**Search for the thickness of a film with (001) faces that gives MgTa2O6 (P4_2/mnm) a target mean nearest-neighbour distance**

The question is at which thickness of a film with (001) faces the mean nearest-neighbour distance of MgTa2O6 (P4_2/mnm) reaches 1.8627 Å, within 0.0050 Å. Calculations with SevenNet-l3i5 in SevenNet 0.13.0 answer it. Calculations can be performed at 4.6, 9.2, 13.8 and 18.4 Å and at no other setting.

A first run at 18.4 Å gives 1.9534 Å. Step one took the extreme setting. The value came out too high. This leaves settings on a single side. 13.8 Å is chosen next. The result is 1.9388 Å. The last step went the right way but not far enough. The next run is at 9.2 Å, further on. It gives 1.8960 Å. The last change helped but fell short. The next setting, 4.6 Å, lies further in the same direction. It gives 1.8617 Å. The tolerance is met. The search concludes with four runs in total.